For PdPtTe2Se2 (Pm), the pressure that gives a density of 8.500 g/cm³ within 0.010 g/cm³ is determined with PBE, using CP2K 2026.2. Runs are possible only at the following settings: 0, 0.5, 1 and 1.5 GPa.

A value of 8.406 g/cm³ results from the initial run at 0 GPa. The value obtained so far is too low. Since pressure raises the density, 1 GPa was run next, and 8.583 g/cm³ was obtained.

A straight-line estimate through the last two points gives about 0.53 GPa. The nearest available setting is 0.5 GPa, and it yields 8.499 g/cm³. With this, 8.500 g/cm³ is reached within the tolerance, and no further setting is tried.